Which of these 13 crystals of space group Amm2 that contain carbon reaches a density of states near the Fermi level of 0.17 states/eV per atom, within 0.01 states/eV per atom? We find out by running PBE in Quantum ESPRESSO 7.5 on one candidate after another. We start from known values. Earlier calculations give the following mean nearest-neighbour distances:

```
candidate   mean nearest-neighbour distance (Å)
W2MoSiC2                                   2.26
Ta2WCN2                                    2.07
YCoC2                                      1.83
W3MoC4                                     2.20
Al3B5C                                     1.91
Ta3CN2                                     2.10
Mg3B5C                                     1.96
Ta2Nb3C2N3                                 2.24
Nb3Mo2CN4                                  2.21
Zr3VCN3                                    2.22
LiBC5                                      1.59
Ta2Nb3C5                                   2.27
In3B5C                                     1.96
```

For crystals of space group Amm2 that contain carbon, earlier results suggest a simple rule: a larger mean nearest-neighbour distance mostly means a higher density of states near the Fermi level. We follow it here. We begin with Zr3VCN3, which gives 0.40 states/eV per atom. Since the result is above the target, we pick In3B5C, with a smaller mean nearest-neighbour distance of 1.96 Å. Result: 0.22 states/eV per atom. Drawing a straight line through the two latest results, we expect the target near a mean nearest-neighbour distance of 1.89 Å. We take Al3B5C (1.91 Å) and get 0.17 states/eV per atom. This is the crystal we were looking for, found after three runs.